### Target lattice parameter a for CsPbI3 (cubic perovskite): a search over pressure

At which pressure does the lattice parameter a of CsPbI3 (cubic perovskite) reach 6.15 Å, within 0.02 Å? I answer this with PBEsol calculations in VASP. The settings I can compute are limited to 0, 1, 2 and 4 GPa.

The first run, at 0 GPa, gives 6.26 Å. Result so far: too high. It is known that pressure usually shortens the lattice parameters, which points to 2 GPa. That run gives 6.07 Å. A linear estimate from the two latest runs gives about 1.2 GPa. The closest setting I can use is 1 GPa. It gives 6.16 Å. This result lies within the tolerance of the target, and I stop after three runs.